### On the biaxial strain in the (001) plane required for a given density in Co3SiSn3 (Cm)

The question addressed here is what biaxial strain in the (001) plane gives Co3SiSn3 (Cm) a density of 8.250 g/cm³, allowing a deviation of 0.010 g/cm³. It is answered by calculations with LDA in CP2K. Results can be obtained at -1, 0, +1 and +2 %, but not at intermediate or further settings.

The first run, at +1 %, gives 8.277 g/cm³. So far the value is too high. It is known that stretching a crystal usually lowers its density. The search therefore continues with +2 %, and the result is 8.229 g/cm³. The target of 8.250 g/cm³ lies between the results for +1 % and +2 %, which are neighbouring settings, but neither result falls within the tolerance. The closer of the two is +2 %, with 8.229 g/cm³. Linear interpolation between the two results places the target at about +1.6 %.